The target is a formation energy of -0.7294 eV/atom for SnO2 (Pbcn), within 0.0700 eV/atom. The setting to vary is share of O replaced by S. Each run uses PBE in VASP. The settings at which a calculation may be performed are restricted to 0, 37.5, 50, 87.5 and 100 %.

At 37.5 %, the first run yields -0.9249 eV/atom. Too low so far. One point cannot show the trend. The next run is at 50 %, and it gives -0.7239 eV/atom. The search ends at 50 %. The value there is -0.7239 eV/atom, which meets the target. Exactly -0.7294 eV/atom lies at about 49.7 %. This follows from interpolating between the runs.